Calculations with PBEsol in GPAW 26.7.0 are used to find the biaxial strain in the (001) plane that brings the density of Cr2CoO4 (spinel) to 5.372 g/cm³ within 0.006 g/cm³. Only the following settings can be evaluated: -2.4, -1.6, -0.8 and 0 %.

An initial run is made at 0 % and gives 5.263 g/cm³. At this stage the result is too low. It is known that stretching a crystal usually lowers its density. The search therefore moves to -0.8 %, where the value is 5.297 g/cm³.

Drawing a straight line through the two most recent results gives an estimate of about -2.56 %. At -2.4 %, the nearest setting available, the value is 5.374 g/cm³. This is within the tolerance of the target, and the search ends.